## Search among crystals that contain magnesium for a target elastic constant C13

An elastic constant C13 of 89.6 GPa, to within 3.0 GPa, is the aim of a search among 11 crystals that contain magnesium. Candidates are calculated one at a time with MACE-MPA-0 in MACE 0.3.16. The table below lists the formation energy of the candidates as known from earlier calculations.

<table>
<tr><th>candidate</th><th>structure</th><th>formation energy (eV/atom)</th></tr>
<tr><td>MgHgO2</td><td>P-4m2</td><td>−1.5213</td></tr>
<tr><td>MgHgS2</td><td>P3m1</td><td>−0.7749</td></tr>
<tr><td>MgZnTe2</td><td>R3m</td><td>−0.6856</td></tr>
<tr><td>MgZn5Se6</td><td>R3</td><td>−0.8073</td></tr>
<tr><td>MgSiAs2</td><td>I-42d</td><td>−0.3082</td></tr>
<tr><td>Mg4SiSn3N8</td><td>P3m1</td><td>−0.4695</td></tr>
<tr><td>Li2Mg4CoAu</td><td>R-3m</td><td>−0.1872</td></tr>
<tr><td>MgCd2SeS2</td><td>P3m1</td><td>−0.8597</td></tr>
<tr><td>Mg3GaAu3Sb</td><td>R3m</td><td>−0.2973</td></tr>
<tr><td>MgZn4O5</td><td>R-3m</td><td>−1.7128</td></tr>
<tr><td>Mg2ZnCdAgAu</td><td>P-6m2</td><td>−0.2256</td></tr>
</table>

Among crystals that contain magnesium, a lower elastic constant C13 is mostly seen where the formation energy is higher, according to earlier results. This guides the selection.

For MgZn4O5, taken first, the elastic constant C13 is found to be 111.1 GPa.

Too high a value is obtained, so the search moves to a higher formation energy. For MgHgO2, with −1.5213 eV/atom, the result is 89.1 GPa.

The target value of 89.6 GPa is reached with this crystal, after two runs in total.